Band gap of C4S3Cl4 (P-1) as a function of pressure

Target: a band gap of 2.86 eV for C4S3Cl4 (P-1), within 0.02 eV. Setting varied: pressure. Method: HSE06+D3(BJ) in the unnamed code. Values are available at 0, 1.5, 3 and 4.5 GPa. Other settings have no entries.

We start at 3 GPa. This gives 2.71 eV. This is below the target, and the direction is not yet known. The next run is at 4.5 GPa and gives 2.61 eV.

Going the other way, the next run is at 0 GPa. It gives 3.04 eV. A linear estimate places the target at about 1.9 GPa. So the next run is at 1.5 GPa, which gives 2.85 eV. This is within the tolerance. The search ends here.

The table below lists all runs described above, in the order they were made.

```
pressure (GPa)	band gap (eV)
3	2.71
4.5	2.61
0	3.04
1.5	2.85
```